### The biaxial strain in the (010) plane at which W3MoS8 (Imm2) reaches a target volume per atom

Runs with PBE+D3(BJ) in VASP are used to find the biaxial strain in the (010) plane at which W3MoS8 (Imm2) has a volume per atom of 16.81 Å³, to within 0.04 Å³. Calculations are available only at the following settings: -3, -2, -1 and 0 %.

Starting at 0 %, the result is 17.38 Å³. Because stretching a crystal usually gives it more volume, a value that is too high points the search towards -2 %, where the result is 16.80 Å³. The result agrees with the target of 16.81 Å³ within the tolerance, so the search stops here.